**What strain along [11-20] under uniaxial stress gives TaWTeSe3 (P3m1) the density we are after**

The question is simple: for which strain along [11-20] under uniaxial stress does the density of TaWTeSe3 (P3m1) come to 9.424 g/cm³, within a margin of 0.006 g/cm³? Calculations with PBE+D3(BJ) in GPAW supply the answer. The choice is limited, as the calculations can be carried out only at -2.4, -1.6, -0.8 and 0 %.

Starting at 0 %, we obtain 9.348 g/cm³. Because stretching a crystal usually lowers its density, a value that is too low points towards -0.8 %. Running that setting yields 9.391 g/cm³. A straight line through the last two runs reaches the target at about -1.41 %. The nearest available setting is -1.6 %, which gives 9.427 g/cm³. Close enough to the target of 9.424 g/cm³, that result ends the search.